The aim is to find the strain along [001] under uniaxial stress at which the band gap of BP (zinc blende) reaches 2.528 eV, within 0.010 eV. Calculations with PBE0@PBE in GPAW 26.7.0 are used to answer this. The crystal structures were relaxed beforehand with a different method, PBEsol. Calculations are available only at the settings 0, +0.8, +1.6 and +2.4 %.

The initial run is made at 0 % and gives 2.592 eV. First run: extreme setting, value too high. Only the settings on one side remain, so +0.8 % comes next. Result: 2.522 eV.

This meets the target of 2.528 eV within the tolerance, and the search concludes after two runs. Interpolation between the runs suggests that 2.528 eV is reached precisely at about +0.731 %.